## A worked example: screening crystals that contain manganese by Fermi velocity

Our goal is a crystal with a Fermi velocity of 3.780 ×10⁵ m/s, within 0.100 ×10⁵ m/s, chosen from 12 crystals that contain manganese. The calculations use LDA in GPAW, and we run them for one candidate at a time. Before we begin, it helps to look at the volume per atom of each candidate. The values come from earlier calculations and are shown below.

```
candidate,structure,volume per atom (Å³)
MnCo,CsCl type,10.72
MnNi,CsCl type,11.31
MnAlFe2,Heusler,10.65
MnAl2Ni,P4/mmm,11.77
MnGa2Ni,Heusler,11.62
Ti2MnCr,Heusler,12.62
TaMnAlNi,F-43m,12.63
MnFe2Si,Heusler,10.27
MnPtSb,half-Heusler,18.73
MnPt3,Cu3Au type,14.14
MnAl3,Cu3Au type,13.47
MnNiAg2,P4/mmm,13.91
```

Let us use what is already known about crystals that contain manganese. For these crystals, earlier results show that a larger volume per atom mostly comes with a higher Fermi velocity, and this helps us decide which candidate to try. To begin, we calculate TaMnAlNi and obtain a Fermi velocity of 2.998 ×10⁵ m/s. Too low. So the next pick has a larger volume per atom. MnNiAg2, with 13.91 Å³, gives 3.763 ×10⁵ m/s. Because this result is within the tolerance, this crystal is the one we were looking for.